**Screening crystals of three elements for a target volume per atom**

The question addressed is which of 12 crystals of three elements reaches a volume per atom of 29.18 Å³, within 0.60 Å³. The volume per atom is obtained candidate by candidate from LDA calculations in VASP 6.6.1.

As a basis for the selection, the table lists the previously known mean atomic mass of each candidate.

```
candidate         structure  mean atomic mass (u)
RbAuBr3    cubic perovskite                   104
GeSb2Te4               R-3m                   118
TiZnO3                  R-3                    32
YPd2P2               I4/mmm                    73
MgNiGe                 Pnma                    52
BaPtGe                P2_13                   135
LaAgS2                 R-3m                    78
SrIrS3     cubic perovskite                    75
Rb3ClO                Pm-3m                    62
BaBiO3     cubic perovskite                    79
KSnO3      cubic perovskite                    41
InW2O6                Fm-3m                    64
```

Since earlier results for crystals of three elements show a larger volume per atom mostly where the mean atomic mass is higher, the candidates are chosen with this in view. For KSnO3, the first candidate, the volume per atom comes out as 13.34 Å³. This is too low, so a crystal with a higher mean atomic mass is taken next. The choice is RbAuBr3, with a mean atomic mass of 104 u, and it gives 28.75 Å³. The search among the crystals is therefore complete, with this crystal meeting the target of 29.18 Å³.